**Determining the strain along [0001] under uniaxial stress needed for a given density of Si5Ge4C (R3m)**

This section shows how the strain along [0001] under uniaxial stress needed for a density of 3.760 g/cm³ in Si5Ge4C (R3m) can be found by calculation. We accept a deviation of 0.004 g/cm³ and use MACE-MPA-0 in MACE. It should be kept in mind that runs are possible at -2, -1, 0, +1 and +2 % and at no other settings.

The first run, at +1 %, gives 3.740 g/cm³. Our result is too low, and we use what is known to decide the next step. As stretching a crystal usually lowers its density, the appropriate setting is -1 %. With it we obtain 3.781 g/cm³. The last two runs define a straight line, which crosses the target at approximately 0.0 %. At the nearest available setting, 0 %, we obtain 3.761 g/cm³. The result meets the target of 3.760 g/cm³ within the tolerance, and no further runs are needed.